Tuning the mean nearest-neighbour distance of Rh (hcp) by pressure

At which pressure does Rh (hcp) have a mean nearest-neighbour distance of 2.660 Å? Tolerance 0.001 Å. Runs use PBEsol in CP2K 2026.2. Settings are limited to 0, 1.5, 3, 4.5 and 6 GPa. Other values cannot be run.

First calculation at 0 GPa gives 2.677 Å.

3 GPa is next, because pressure usually brings the atoms closer together and the value so far is too high. It gives 2.668 Å.

By a straight line through the last two points, the target lies at about 5.7 GPa. The run at 6 GPa, the closest setting available, gives 2.660 Å.

The result is within the tolerance. The search is finished after three runs.